Search over number of layers for a chosen band gap of SnSeS (P3m1)

For SnSeS (P3m1) we search for the number of layers that gives a band gap of 0.831 eV within 0.010 eV. Each run is a PBE+D3 calculation in VASP. Runs are possible only at 1, 2, 3 and 4 layers.

At 1 layer the result is 0.934 eV.

The first run sat at one end of the available range and came out too high, so only settings on one side remain. The next run uses 3 layers and gives 0.766 eV.

The target lies between the results at 1 layer and 3 layers, so the next run is at 2 layers, between the two. It gives 0.826 eV.

That is within the tolerance, so the search ends here.